Which of these 10 crystals of space group R-3m has an elastic constant C11 of 53.39 GPa, within 10.00 GPa? We'll check them one by one, using PET-OMAD-S in UPET 0.3.1.

Here is what earlier calculations give for the mean nearest-neighbour distance of each candidate.

```
candidate   mean nearest-neighbour distance (Å)
Zr3Hf2C5                                   2.32
Al2Cu5Pt                                   2.47
Sr2AlCdHg4                                 3.13
NaYS2                                      2.77
Rb3Lu2P3                                   2.91
CdPbS2                                     2.78
LuOF                                       2.26
GaAuO2                                     2.02
Mg3ZnSn2O8                                 2.01
K4CdBi2                                    3.24
```

Earlier results on crystals of space group R-3m tell us something. Mean nearest-neighbour distances and elastic constants C11 mostly move in opposite directions there. A larger mean nearest-neighbour distance points to a lower elastic constant C11. That guides the search.

1. First candidate: Zr3Hf2C5. Result: 417.36 GPa.
2. The value is too high, so we move to a larger mean nearest-neighbour distance. We take K4CdBi2 (3.24 Å) and get 19.87 GPa.
3. A linear estimate from the last two results says: mean nearest-neighbour distance near 3.16 Å. The nearest candidate left is Sr2AlCdHg4, with 3.13 Å. Result: 51.74 GPa.

Good. This is the crystal we wanted.